# Search among crystals of three elements for a wanted maximum zone-centre phonon frequency without LO shift

The aim is to identify, among 12 crystals of three elements, one with a maximum zone-centre phonon frequency without LO shift of 662 cm⁻¹ (within 20 cm⁻¹), calculating candidates one after another with LDA in CP2K 2026.2. Listed below is the volume per atom for each candidate, as known from earlier calculations.

```
candidate	volume per atom (Å³)
CaSiAs2 (I-42d)	22.8
Pb2TeSe (R-3m)	29.5
Sc2TeSe2 (R3m)	24.1
Sn3Se4S2 (Cm)	23.6
ZnSnSe2 (R3m)	25.6
Al2TeSe2 (R3m)	22.6
Bi3SbS6 (R3m)	24.0
GaAlSb2 (R3m)	28.1
InTlSe3 (R3m)	24.2
In2PN (P3m1)	19.8
BSbN2 (P-3m1)	13.7
KCdSb (P6_3mc)	36.6
```

For crystals of three elements, earlier results indicate that the maximum zone-centre phonon frequency without LO shift is mostly lower where the volume per atom is larger. This relation was used to choose candidates.

Calculation starts with InTlSe3, which gives 173 cm⁻¹.

Since the value is below the target, the next choice is BSbN2, whose volume per atom is smaller at 13.7 Å³. The result is 761 cm⁻¹.

As the value is above the target, Al2TeSe2 is chosen next for its larger volume per atom of 22.6 Å³, and it gives 357 cm⁻¹.

Since the value falls short, a candidate with a smaller volume per atom comes next. That is In2PN (19.8 Å³), which gives 502 cm⁻¹.

At the end of the search, no candidate matched. The results so far, combined with the rule that guided the selection, narrow the expected volume per atom to values between 13.7 Å³ and 19.8 Å³. No candidate left untried falls within these bounds. The closest result, 761 cm⁻¹, was obtained for BSbN2 over four runs in total.